# Matching a wanted shear modulus within a set of crystals of space group Cm

Calculations with MACE-MPA-0+D3(BJ) in MACE 0.3.16 were made one candidate at a time to find which of 12 crystals of space group Cm had a shear modulus of 43.8 GPa, with a tolerance of 2.0 GPa. Values of the mean nearest-neighbour distance, known for each candidate from earlier work, are given in the table below.

```
candidate	mean nearest-neighbour distance (Å)
Ti3VO8	1.85
In8Se5S3	2.58
Ga3In3TeSe5	2.55
Sc2HfSiO7	1.83
Sn4Se3S5	2.61
GaIn2Se2S	2.54
BeSnS2	2.20
Ga6Sb3As2P	2.48
YAl2Ga4InN8	1.95
Ga6Se5S	2.42
ScAl3O6	1.90
Hf3Se2S4	2.56
```

Previous results had indicated that, among crystals of space group Cm, a larger mean nearest-neighbour distance usually meant a lower shear modulus, and candidates were chosen with this in view.

For Ga6Sb3As2P, the first candidate, the shear modulus was 31.8 GPa.

As the value was below the target, BeSnS2 was calculated next, having a smaller mean nearest-neighbour distance, 2.20 Å. It gave 20.4 GPa.

Against expectation, the result for BeSnS2 lay further from the target, showing that the mean nearest-neighbour distance was not all that counted. Further candidates followed. Since the result was too low, the search moved to Sc2HfSiO7, a crystal with a smaller mean nearest-neighbour distance of 1.83 Å. Its value was 42.9 GPa.

This met the target: Sc2HfSiO7 gave 42.9 GPa, and no further candidates were needed.